From a set of 15 crystals of space group Pmmm that contain platinum, a crystal with a maximum zone-centre phonon frequency without LO shift of 269.9 cm⁻¹, allowing a deviation of 3.0 cm⁻¹, is to be found. Each candidate is calculated individually in UPET at the PET-OMat-S level.

Values of mean nearest-neighbour distance from earlier calculations are given for each candidate in the following table.

```
candidate    mean nearest-neighbour distance (Å)
Zn4AuPd2Pt                                2.6941
FeCoPt2                                   2.6365
CoPdPtRu                                  2.6815
Fe3Ni8Pt                                  2.5027
CoNiPt2                                   2.6476
NiPtIr2                                   2.6373
Pd3Pt3Si2                                 2.7295
NiCuAgPt                                  2.6243
Al4NiCu2Pt                                2.5708
FeCoNiPt                                  2.5711
InCuAgPt                                  2.8074
MnFe3Co2Pt2                               2.5658
CoPdPtW                                   2.6923
CoAgPdPt                                  2.7319
Pd5Pt                                     2.7849
```

The choice of candidates is guided by earlier results for crystals of space group Pmmm that contain platinum, in which a larger mean nearest-neighbour distance mostly goes with a lower maximum zone-centre phonon frequency without LO shift.

As the first candidate, FeCoNiPt is calculated, and its maximum zone-centre phonon frequency without LO shift comes out as 239.3 cm⁻¹. This result is below the target, so a crystal with a smaller mean nearest-neighbour distance is taken next: Fe3Ni8Pt, whose mean nearest-neighbour distance is 2.5027 Å. It gives 269.9 cm⁻¹. The search ends here, since this crystal reaches the target of 269.9 cm⁻¹ within the tolerance after two runs.